One at a time, 11 crystals with the fcc structure are calculated with PBE+rVV10L in VASP 6.6.1 until one reaches an elastic constant C12 of 146.8 GPa, within 7.0 GPa.

Earlier calculations provide these mean nearest-neighbour distances for the candidates:

```
candidate,mean nearest-neighbour distance (Å)
Sn,3.3885
Au,2.9233
Rh,2.6979
Ni,2.4766
Fe,2.4531
Pt,2.7959
Ge,3.0245
Pd,2.7716
Cu,2.5562
Ag,2.9074
Ru,2.6861
```

The choice draws on earlier results for crystals with the fcc structure: there, a larger mean nearest-neighbour distance usually comes with a lower elastic constant C12. Candidate one is Rh, at 189.9 GPa. The value exceeds the target, which points to a larger mean nearest-neighbour distance. Au, with 2.9233 Å, gives 143.8 GPa. That matches the target of 146.8 GPa, so this is the crystal sought. The search ends after two runs.